Target: a band gap of 1.01 eV for GaAlAs2 (R3m), within 0.01 eV. To get there, the biaxial strain in the (0001) plane is changed and each run is calculated in CP2K with PBE+D3(BJ). The crystal structures were relaxed beforehand with PBEsol. Calculations are limited to -2.4, -1.6, -0.8 and 0 %.

The first setting tried is 0 %, which gives 0.95 eV. Too low on the first run, which already used an extreme setting. The remaining choices all lie on one side. Trying -1.6 %: 1.06 eV. Straight-line estimate: -0.87 %. The run at -0.8 %, nearest to it, yields 1.01 eV. This meets the target of 1.01 eV. Search ends.